This example shows how to search for the strain along [010] under uniaxial stress that brings the volume per atom of ZrSi2N4 (Pm) to 12.15 Å³, within 0.01 Å³. Each run is a PBE calculation in the unnamed plane-wave code. Each calculation has to use one of the settings listed here: -3.6, -2.4, -1.2 and 0 %.

Starting at 0 %, we obtain 12.43 Å³. So far the value is too high. Since stretching a crystal usually gives it more volume, the next setting to try is −1.2 %, which gives 12.34 Å³. If we draw a straight line through the last two results, it meets the target at roughly −3.7 %. We therefore run at −3.6 %, the closest available setting, and get 12.15 Å³. The result is close enough to the target value of 12.15 Å³, so no further runs are needed.